**Tuning the mean nearest-neighbour distance of LiNbO3 (R3c) by shear strain between [0001] and [11-20]**

The aim is to find the shear strain between [0001] and [11-20] at which LiNbO3 (R3c) has a mean nearest-neighbour distance of 1.8963 Å to within 0.0009 Å. Each run is an r2SCAN calculation in VASP. Only 0, +2.25, +4.5 and +6.75 % can be used as settings for the runs.

We start at 0 % and obtain 1.9130 Å. Too high a value from the first run, made at the outermost setting, leaves one side to search. Running +2.25 % next yields 1.9065 Å. A linear estimate from the last two points gives about +5.8 %. The closest setting available, +6.75 %, gives 1.8960 Å. This meets the target within the tolerance, which ends the search.